Finding the biaxial strain in the (001) plane that gives C (diamond) a chosen c-axis lattice thermal conductivity at 300 K

I want to find the biaxial strain in the (001) plane at which C (diamond) has a c-axis lattice thermal conductivity at 300 K of 2668.21 W/(m K), within 30.00 W/(m K). For this I use PBEsol in VASP 6.6.1. Runs are possible at -1.6, -0.8, +0.8 and +1.6 %, and at no other settings.

To start, I take +0.8 % and get 2175.99 W/(m K).
The value is too low. With only one run I cannot yet tell in which direction to move, so I make a second run at −0.8 %, which gives 2499.25 W/(m K).
A straight line through the last two runs reaches the target at about −1.64 %. The nearest setting available is −1.6 %, which gives 2662.44 W/(m K).
That meets the target 2668.21 W/(m K) within the tolerance, and I stop.